A computational search of crystals that contain selenium for a specified density

This search targets a density of 5.071 g/cm³, within 0.200 g/cm³, among 13 crystals that contain selenium. Each candidate is calculated separately with PBEsol in VASP. For all candidates, the mean atomic mass is available beforehand:

| candidate | structure | mean atomic mass (u) |
|---|---|---|
| VGaSe4 | Cmmm | 72.8 |
| Ta3Te2Se | P-6m2 | 146.2 |
| Hg7Se2S5 | R3m | 123.0 |
| Mg6CdTe4Se3 | R3m | 71.8 |
| TiPtSn2Se8 | C2/m | 92.7 |
| MgZnSe2 | Pca2_1 | 61.9 |
| Cr3Ag2TeSe5S | P31m | 77.2 |
| Li2NbBiSe6 | P4/m | 79.0 |
| ZrSnSe2S2 | P-4 | 72.0 |
| Ge6SeS5 | P-3m1 | 56.3 |
| Cd5SnSeS5 | Cm | 76.7 |
| MgSn2Pb3Se6 | P3m1 | 113.1 |
| Hg3Se2S | P3m1 | 132.0 |

Earlier results for crystals that contain selenium show that a higher mean atomic mass mostly goes with a higher density, which guides the choice of candidates. Starting with MgZnSe2, we obtain a density of 4.242 g/cm³. This is too low, so a crystal with a higher mean atomic mass follows: ZrSnSe2S2, with 72.0 u. It gives 4.091 g/cm³. Against expectation, the value for ZrSnSe2S2 moved away from the target, showing that mean atomic mass is not all that counts. To raise the result, the search moves to a higher mean atomic mass with Li2NbBiSe6 (79.0 u), which gives 5.176 g/cm³. This is the crystal sought, and the search ends after three runs.